The task is to find, among 10 crystals of space group R3, one with an effective electron mass of 0.280 mₑ, give or take 0.010 mₑ. Each candidate is calculated in turn with GLLB-SC in GPAW. The geometries used here were relaxed in advance with r2SCAN. For each candidate, the minimum direct gap comes from earlier calculations. They are listed below.

```json
[
  {"candidate": "Cd3Se2S", "minimum direct gap (eV)": 1.658},
  {"candidate": "YSc2InO6", "minimum direct gap (eV)": 6.532},
  {"candidate": "MgHf2ZnO6", "minimum direct gap (eV)": 7.559},
  {"candidate": "CsKSnH6O6", "minimum direct gap (eV)": 6.972},
  {"candidate": "Al2GaInO6", "minimum direct gap (eV)": 5.853},
  {"candidate": "MgCdGeSnO6", "minimum direct gap (eV)": 3.595},
  {"candidate": "Al2Se3", "minimum direct gap (eV)": 2.742},
  {"candidate": "AlGa3O6", "minimum direct gap (eV)": 5.908},
  {"candidate": "Zr3Ge3N8", "minimum direct gap (eV)": 3.877},
  {"candidate": "YAl3O6", "minimum direct gap (eV)": 8.604}
]
```

For crystals of space group R3, the minimum direct gap and the effective electron mass tend to rise together. Earlier results show that a larger minimum direct gap mostly means a larger effective electron mass. The search follows that hint. The first candidate is Al2Se3. Its effective electron mass comes out at 0.218 mₑ. The result is too low. The next pick is MgCdGeSnO6, with a larger minimum direct gap of 3.595 eV. It returns 0.286 mₑ. This crystal is the one the search was looking for.